The task: among 9 crystals of space group I-4, find one whose longitudinal speed of sound is 3.84 km/s, within 0.05 km/s. We run HSE06 in the unnamed plane-wave code for one crystal at a time. First, the mean nearest-neighbour distance of every candidate. Earlier calculations give these values:

```
candidate    mean nearest-neighbour distance (Å)
Ag2AsPN4                                   1.847
CdCuAgSiS4                                 2.269
Ga2CuAgSe4                                 2.457
AlGaSe5                                    2.454
NaCdAgSiS4                                 2.316
CaMgGaAgSe4                                2.531
LiCdAgSiS4                                 2.277
BaSrAgSbO6                                 2.121
LiGa2AgSe4                                 2.468
```

To choose, we use what earlier results show for crystals of space group I-4. Those with a larger mean nearest-neighbour distance mostly have a lower longitudinal speed of sound. First up is LiCdAgSiS4, with a longitudinal speed of sound of 4.60 km/s. Too high. The next candidate should have a larger mean nearest-neighbour distance. We choose LiGa2AgSe4, whose mean nearest-neighbour distance is 2.468 Å, and get 3.85 km/s. It meets the target within the tolerance. We have found our crystal.